## Tuning the volume per atom of WMo3S8 (Pmm2) through the biaxial strain in the (010) plane

The question for WMo3S8 (Pmm2) is this: at which biaxial strain in the (010) plane does its volume per atom come to 17.69 Å³, within 0.03 Å³? Calculations with r2SCAN+D3(BJ) in VASP 6.6.1 will tell us. The calculations, however, can be carried out only at -0.75, 0, +0.75 and +1.5 %, so any answer has to come from among these settings.

The first run, at 0 %, gives 17.89 Å³. So far the result is too high. Physics tells us that stretching a crystal usually gives it more volume, and following that hint we move to −0.75 %, where the value comes out at 17.68 Å³.

Since this is within the tolerance of the target, the search ends at this point. By interpolation between the runs, we can place the exact value of 17.69 Å³ at roughly −0.714 %.